**Finding the biaxial strain in the (0001) plane that gives ZrSnSeS3 (P3m1) the wanted density**

Goal: find the biaxial strain in the (0001) plane at which ZrSnSeS3 (P3m1) has a density of 4.428 g/cm³, give or take 0.007 g/cm³. Method: rev-vdW-DF2 in VASP 6.6.1. Calculations were possible at -0.75, 0, +0.75 and +1.5 %, and at no other settings.

First run at 0 %: 4.511 g/cm³. The value so far is too high. Since stretching a crystal usually lowers its density, the next run goes to +1.5 %, which gives 4.423 g/cm³.

That meets the target of 4.428 g/cm³ within the tolerance. The search is finished. An interpolation between runs puts exactly 4.428 g/cm³ at about +1.415 %.